## Picking a crystal by minimum direct gap among crystals of three elements

Task: among 15 crystals of three elements, find one with a minimum direct gap of 2.1 eV, within 0.1 eV. Each candidate is calculated separately with PBE+D3 in VASP.

Before starting, look at the volume per atom of the candidates, which earlier calculations provide:

<table>
<tr><th>candidate</th><th>structure</th><th>volume per atom (Å³)</th></tr>
<tr><td>BiSbTe3</td><td>P2/m</td><td>34.367</td></tr>
<tr><td>GaAlAs2</td><td>P-4m2</td><td>23.200</td></tr>
<tr><td>GaAlP2</td><td>P-4m2</td><td>20.505</td></tr>
<tr><td>In5AsP4</td><td>I-4</td><td>26.459</td></tr>
<tr><td>Na3IO</td><td>Pm-3m</td><td>20.540</td></tr>
<tr><td>Al2SbP</td><td>P-4m2</td><td>24.752</td></tr>
<tr><td>NaInSe2</td><td>R-3m</td><td>23.946</td></tr>
<tr><td>BiHS</td><td>P4/nmm</td><td>16.861</td></tr>
<tr><td>Na3ClO</td><td>Pm-3m</td><td>18.113</td></tr>
<tr><td>B2SbP</td><td>R3m</td><td>14.762</td></tr>
<tr><td>Ga4Te3Se</td><td>P3m1</td><td>29.589</td></tr>
<tr><td>Sr2HgP2</td><td>Ibam</td><td>27.123</td></tr>
<tr><td>Cd2TeSe</td><td>P3m1</td><td>31.649</td></tr>
<tr><td>Mg3ZnO4</td><td>Cmmm</td><td>9.486</td></tr>
<tr><td>Na3BrO</td><td>Pm-3m</td><td>19.049</td></tr>
</table>

The choice is guided by earlier results for crystals of three elements, where a smaller minimum direct gap is mostly found together with a larger volume per atom.

The search begins with NaInSe2, whose minimum direct gap is 1.3 eV.

Since the result is too low, we pick a crystal with a smaller volume per atom, namely Na3ClO (18.113 Å³), and get 2.1 eV.

Since the result lies within the tolerance, the search is over and this crystal is the one sought.